At what biaxial strain in the (001) plane is the mean nearest-neighbour distance of PbTe (NiAs type) equal to 3.283 Å, within 0.002 Å? revPBE0 calculations in VASP give the answer. Calculations can be done at -4.5, -3, -1.5 and 0 % and at no other setting.

Starting at 0 % gives 3.298 Å. The value so far is too high. Since stretching a crystal usually moves its atoms apart, the next setting is -3 %. It gives 3.267 Å.

By a straight line through the last two points, the target lies at about -1.5 %. -1.5 % is the nearest setting and gives 3.282 Å. That result is close enough to 3.283 Å. The search stops after three runs.